The task is to find a crystal with a longitudinal speed of sound of 7.99 km/s, within 0.20 km/s, among 12 crystals of space group P4/mmm. Calculations run one by one with rev-vdW-DF2 in CP2K 2026.2. The table lists the mean atomic mass of all candidates, known beforehand.

| candidate | mean atomic mass (u) |
|---|---|
| HfTiN2 | 63.59 |
| K3BaSe2Cl | 64.00 |
| HfTaGe2 | 126.17 |
| Pb2TeSe | 155.24 |
| Sn2Pb2TeSe2S | 121.18 |
| HfNbCN | 74.35 |
| Pb2TeS | 143.51 |
| Ge2TeSe | 87.96 |
| Na2HF | 16.50 |
| TiMoN2 | 42.96 |
| ZrNbCN | 52.54 |
| Sn2TeSe | 111.00 |

For crystals of space group P4/mmm, earlier results link mean atomic mass and longitudinal speed of sound. A higher mean atomic mass mostly means a lower longitudinal speed of sound. The next candidate is chosen on that basis. Pb2TeS is calculated first. It gives 3.25 km/s. That is too low. Next comes a crystal with a lower mean atomic mass: TiMoN2, at 42.96 u. It gives 8.09 km/s. This is the crystal that was looked for. The search ends here.